The question in this section is which of 11 hafnium-doped crystals has a substitution energy of 1.113 eV, to within 0.200 eV. The substitution energy was calculated one candidate at a time with r2SCAN in VASP 6.6.1. For each of the candidates, the distance to the site's neighbours is known from previous calculations. These values are given below.

| candidate | crystal structure | defect | mean distance to neighbours (Å) |
|---|---|---|---|
| NiO | R-3m | Hf-doped, cell of 28 atoms | 2.09 |
| GaIn2Sb3 | P3m1 | Hf-doped, cell of 24 atoms | 2.79 |
| TaNbMo2P4 | Amm2 | Hf-doped, cell of 24 atoms | 2.55 |
| SrAg2 | Imma | Hf-doped, cell of 24 atoms | 3.44 |
| Li | bcc | Hf-doped, cell of 54 atoms | 3.06 |
| TiAl6W | C2/m | Hf-doped, cell of 48 atoms | 2.81 |
| Zr3NbC4 | R-3m | Hf-doped, cell of 32 atoms | 2.31 |
| ThAu | Cmcm | Hf-doped, cell of 24 atoms | 2.92 |
| Ge3N4 | I-43d | Hf-doped, cell of 28 atoms | 2.02 |
| ScAl | CsCl type | Hf-doped, cell of 32 atoms | 2.91 |
| TaAl3 | Cmmm | Hf-doped, cell of 36 atoms | 2.88 |

Earlier results for hafnium-doped crystals show that those with a larger distance to the site's neighbours mostly have a higher substitution energy, and this was used to guide the choice of candidates.

The search started with Hf-doped Zr3NbC4, giving a substitution energy of −0.989 eV. The result falls short of the target, so Hf-doped GaIn2Sb3 was chosen for its larger distance to the site's neighbours (2.79 Å). It gives 1.195 eV. This is within the tolerance, so this crystal is the one that was being looked for.